We sought, among 12 films with (11-20) faces, a crystal with an electron affinity of 2.8 eV to within 0.1 eV. Candidates were calculated one after another with r2SCAN using VASP 6.6.1. Structural relaxation had been carried out beforehand using PBE. As a starting point, the table below lists the band gap of each candidate as obtained in earlier calculations.

| candidate | crystal structure | film | band gap (eV) |
|---|---|---|---|
| AlIn4As3P2(11-20) | R3m | 8.5 Å | 1.4 |
| LiBiO3(11-20) | R-3c | 8.2 Å | 0.4 |
| MgSiN2(11-20) | P3m1 | 9.3 Å | 2.1 |
| LiAlO2(11-20) | R-3m | 5.7 Å | 4.2 |
| SnPbTeS(11-20) | R3m | 8.8 Å | 1.2 |
| AlIn2SbAs2(11-20) | P3m1 | 8.7 Å | 1.3 |
| Pb3TeSeS(11-20) | P3m1 | 4.4 Å | 1.8 |
| LiMgH3(11-20) | R3c | 9.9 Å | 3.5 |
| Cs2O(11-20) | R-3m | 10.7 Å | 0.8 |
| GeTe(11-20) | R3m | 16.9 Å | 0.8 |
| NaLaSeO(11-20) | R3m | 8.0 Å | 2.9 |
| Sc2CS(11-20) | P3m1 | 5.7 Å | 1.3 |

Among films with (11-20) faces, a larger band gap has mostly been found together with a smaller electron affinity in earlier results, and the selection of candidates was guided accordingly.

The calculation for Pb3TeSeS(11-20), taken first, gives 3.2 eV. As the result exceeds the target, we turned to a crystal with a larger band gap, namely MgSiN2(11-20) (2.1 eV), which yields 2.8 eV. This agrees with the target of 2.8 eV within the tolerance, so this crystal is the one sought, identified after two runs.